**Which of the crystals of space group Fd-3m reaches the wanted volume per atom**

Which of 8 crystals of space group Fd-3m has a volume per atom of 10.007 Å³, within 0.200 Å³? The volume per atom is calculated with MACE-MPA-0 in MACE 0.3.16, one candidate at a time.

The mean atomic mass is already known for every candidate:

```
candidate  mean atomic mass (u)
TaAgO3                    67.36
MnNiO2                    36.41
Ga2Ge2O7                  36.06
ZrS2                      51.78
Cd2Sb2O7                  52.76
Cd2Bi2O7                  68.62
Cd2As2O7                  44.24
CsW2O6                    66.29
```

In crystals of space group Fd-3m, as earlier results show, the volume per atom mostly rises with the mean atomic mass: a higher mean atomic mass goes with a larger volume per atom. This guides the search.

The search starts with Cd2As2O7, which gives 11.215 Å³.

That is too high, so the next candidate has a lower mean atomic mass: MnNiO2, with 36.41 u. It gives 10.679 Å³.

The result is above the target. A crystal with a lower mean atomic mass is next, Ga2Ge2O7 at 36.06 u, and it gives 9.927 Å³.

This is the crystal the search was aiming for.